At what biaxial strain in the (001) plane does the volume per atom of V2W2CN3 (Pmm2) come to 9.43 Å³, within 0.01 Å³? This is settled by calculations with MACE-MPA-0 in MACE. No settings other than -1, 0, +1 and +2 % were accessible to the calculations.

Starting at 0 %, the result is 9.53 Å³.

The value so far is too high. Since stretching a crystal usually gives it more volume, the next setting is −1 %, which gives 9.43 Å³.

This lies within the tolerance, and the search ends after two runs.